### Search for the isotropic strain that gives GaN (zinc blende) the wanted volume per atom

Using the unnamed code with PBE, a series of runs for GaN (zinc blende) was made to locate the isotropic strain that gives a volume per atom of 11.91 Å³ to within 0.07 Å³. At -3, -2.5, -2, -1.5, -1, -0.5, 0, +0.5, +1, +1.5, +2, +2.5 and +3 %, and at no other setting, runs could be performed.

A value of 11.76 Å³ is obtained in the first run, at 0 %. Given that a stretched lattice has more volume per atom, and that the value so far is too low, the next setting is +2.5 %. It gives 12.67 Å³. Next, +0.5 % is chosen as the available setting nearest to +0.41 %, where a straight line through the last two results meets the target. It gives 11.94 Å³. At +0.5 %, the value of 11.94 Å³ agrees with 11.91 Å³ within the tolerance.

All runs described above are listed below in the order in which they were made.

| strain (%) | volume per atom (Å³) |
|---|---|
| 0 | 11.76 |
| 2.5 | 12.67 |
| 0.5 | 11.94 |